At which biaxial strain in its plane does the minimum direct gap of GaIn3Te4 (single layer) reach 1.04 eV, within 0.04 eV? We answer this with calculations using PBE in GPAW 26.7.0. The runs are limited to 0, +1.5, +3 and +4.5 %.

A first run at 0 % gives 1.34 eV. The first run used the setting at one end of the range, and its result was too high. Only settings on one side of it are left. The next run uses +1.5 %. It gives 1.12 eV.

The last change helped, but not enough. We go on to +4.5 %, which gives 0.76 eV. The runs at +1.5 % and +4.5 % bracket the target. We try +3 %, which lies between them. The result is 0.92 eV. The settings +1.5 % and +3 % sit next to each other, and 1.04 eV lies between their results. The tolerance is not met by either. The nearest result is 1.12 eV, from +1.5 %. A straight line through both results crosses 1.04 eV at about +2.1 %.